**Share of Al replaced by B as a control parameter for the mean nearest-neighbour distance of Al5InN6 (Cm)**

For Al5InN6 (Cm), the share of Al replaced by B is varied until the mean nearest-neighbour distance comes within 0.030 Å of 1.721 Å, with each setting calculated in VASP at the PBEsol level. Calculations can be performed only at 0, 20, 60, 80 and 100 %.

Starting at 60 %, the first result is 1.672 Å. The value obtained so far lies below the target. To determine the direction in which to proceed, a run at 20 % is added, and 1.805 Å is obtained. No setting meets the tolerance. The target of 1.721 Å lies between the results for the neighbouring settings 20 % and 60 %, but neither result is close enough. The closest is 60 %, with 1.672 Å. A straight line between the two results reaches the target at about 45 %.